We look among 12 crystals of three elements for one with a density of 3.490 g/cm³, within 0.300 g/cm³. Each candidate is calculated separately with SevenNet-0 in SevenNet 0.13.0.

The mean atomic mass is already known for every candidate and is listed below.

| candidate | structure | mean atomic mass (u) |
|---|---|---|
| Al4Co3Ru | P4/mmm | 48.2 |
| FeSiGe | Ima2 | 52.2 |
| Na2PdH4 | I4/mmm | 22.3 |
| RuPbO3 | cubic perovskite | 71.3 |
| YScIn | P3m1 | 82.9 |
| VWN2 | Imm2 | 65.7 |
| EuIr2Ge2 | I4/mmm | 136.3 |
| ZrCo2Si6 | I4/mmm | 42.0 |
| NbAsP | Cm | 66.3 |
| Al3BSb4 | P-43m | 72.3 |
| ErAuSn | half-Heusler | 161.0 |
| Rb2HfCl6 | Fm-3m | 62.5 |

In earlier work on crystals of three elements, crystals with a higher mean atomic mass mostly had a higher density. We rely on this trend, within crystals of three elements, to pick the next candidate.

For Al3BSb4, the first crystal we calculate, the density is 4.500 g/cm³. The value exceeds the target. Next is Rb2HfCl6, with a lower mean atomic mass, namely 62.5 u. The calculation gives 3.312 g/cm³. We have found the crystal we were looking for, after two runs.